**Setting the density of Sr2CuI2Cl4 (I4/mmm) through the pressure**

At what pressure does the density of Sr2CuI2Cl4 (I4/mmm) come to 4.02 g/cm³, within 0.03 g/cm³? The runs below, done with rVV10 in the unnamed code, answer this. I should say that runs are possible at 0, 1.5, 3 and 4.5 GPa and at nothing in between.

The first run was at 4.5 GPa, with a result of 4.14 g/cm³. The value so far is too high. Since pressure raises the density, the next setting belongs on the side that corrects this, so I tried 3 GPa, which gives 4.01 g/cm³. This result is close enough to 4.02 g/cm³, so no further runs are needed. The search took two runs in total. An interpolation between the runs suggests that exactly 4.02 g/cm³ would be reached near 3.12 GPa.